## Searching crystals of four elements for a given minimum direct gap

Among 15 crystals of four elements, we look for one with a minimum direct gap within 0.090 eV of 0.935 eV. Calculations with PBEsol+D3 in GPAW are run for one candidate at a time. Before these calculations, the structures had been relaxed with r2SCAN. The mean atomic mass of every candidate is already known and is listed below.

| candidate | structure | mean atomic mass (u) |
|---|---|---|
| GaAgSeS | I2_12_12_1 | 72.16 |
| MgCd2Te2Se | P3m1 | 97.22 |
| Zn2CdHgS4 | P3m1 | 71.50 |
| MgBeHgS3 | P3m1 | 55.01 |
| AlGaIn4P6 | Cm | 61.82 |
| Al3InAsP3 | Pmm2 | 45.45 |
| Zn3Si2GeP6 | C2 | 42.57 |
| ZnCd5Te4Se2 | P3m1 | 107.98 |
| LuMgCuAs2 | P3m1 | 82.53 |
| Zn2PHSe5 | P-1 | 61.96 |
| InCd2CuS4 | I-42m | 66.43 |
| AlIn3AsP3 | P3m1 | 67.41 |
| Be2AlCuS4 | I-42m | 29.60 |
| Sr2MgSi2O7 | P-42_1m | 30.64 |
| Mg3ZnSn2O8 | R-3m | 35.98 |

Earlier results for crystals of four elements show that those with a higher mean atomic mass mostly have a smaller minimum direct gap. This guides the choice. Our first choice is MgBeHgS3, and its minimum direct gap is 1.246 eV. To bring the value down, we pick a crystal whose mean atomic mass is higher: AlGaIn4P6, at 61.82 u. The result is 0.917 eV. With 0.917 eV, AlGaIn4P6 meets the target. In all, two runs were needed.